Which of 15 crystals that contain ruthenium reaches a density of 17.4 g/cm³ within 0.3 g/cm³? I address this with PBEsol calculations in VASP, one candidate after another.

The mean atomic mass is already known for every candidate and is listed below.

```
candidate,structure,mean atomic mass (u)
PdPtRuSi3,P4mm,81.1
CoRu,WC type,80.0
Ru2N,rutile,72.0
CoNiPtRu,Pmmm,103.4
TiNbRu4,F-43m,90.8
AlCoNiRu,F-43m,61.4
NiIr2Ru,P3m1,136.1
Ni3RuSi8,P4/mmm,41.8
TiCuRuW,P4mm,99.1
RuSi2,P4/mmm,52.4
RuMoSi,half-Heusler,75.0
CoRu3Si3Ge,Pm,64.9
NiRu7,Im-3m,95.8
CoRu,R-3m,80.0
FeRu2Pb,Heusler,116.3
```

I guide the selection by a trend seen in earlier results for crystals that contain ruthenium: a higher mean atomic mass mostly comes with a higher density.

1. A first calculation for CoRu3Si3Ge yields 8.2 g/cm³.
2. The result falls short of the target. I therefore choose FeRu2Pb, whose mean atomic mass is higher at 116.3 u, and obtain 12.7 g/cm³.
3. The value lies below the target, so I select NiIr2Ru, with a higher mean atomic mass of 136.1 u. I find 17.2 g/cm³.

This crystal matches the target of 17.4 g/cm³ within the tolerance, so it is the one I was looking for. The search took three runs.